**Biaxial strain in the (001) plane as a handle on the density of BaSr3O4 (Pm-3m)**

Let's find, for BaSr3O4 (Pm-3m), the biaxial strain in the (001) plane at which the density is 5.272 g/cm³, allowing 0.020 g/cm³ either way. The calculations are done with optB88-vdW in SIESTA 5.4.2. Our options for the calculation are -2, -1, 0, +1 and +2 %. Any answer has to be one of these.

Our first run is at 0 %, and it returns 5.206 g/cm³. We are too low at this point. The physics helps here: stretching a crystal usually lowers its density. So we move to -2 %, and that gives 5.359 g/cm³. Drawing a straight line through these two points, the target falls at roughly -0.9 %. We go to -1 %, the closest setting we can use, and get 5.283 g/cm³. Here the result is inside the tolerance, and the search is done after three runs.